Biaxial strain in the (100) plane as a handle on the mean nearest-neighbour distance of ZrTaNb4N6 (C2/m)

Using PBEsol in VASP 6.6.1, we vary the biaxial strain in the (100) plane for ZrTaNb4N6 (C2/m) until its mean nearest-neighbour distance comes to 2.193 Å, within 0.001 Å. The set of possible settings is limited to -1, 0, +1 and +2 %.

The first run, at 0 %, gives 2.179 Å. The value so far is too low. Since stretching a crystal usually moves its atoms apart, the next run uses +2 %, which gives 2.193 Å. That is close enough to the target of 2.193 Å, and the search stops.